The question was at which share of Sc replaced by Ga the volume per atom of Sc3AlO6 (R3) reached 11.0 Å³, within 0.1 Å³. I answered it with calculations using PW91 in SIESTA 5.4.2. Runs were possible at 0, 33.3, 66.7 and 100 % and at no other settings.

I started at 66.7 %, which gave 10.3 Å³. This was too low. With only one result I could not tell which way to move, so the second run was at 100 %, giving 9.8 Å³. Drawing a straight line through the last two results put the target at roughly 20 %, so I ran the closest available setting, 33.3 %. It gave 10.5 Å³. Still not far enough, though the direction was right, so I continued to 0 %. That gave 11.0 Å³. That matched the target of 11.0 Å³ within the tolerance, so I stopped.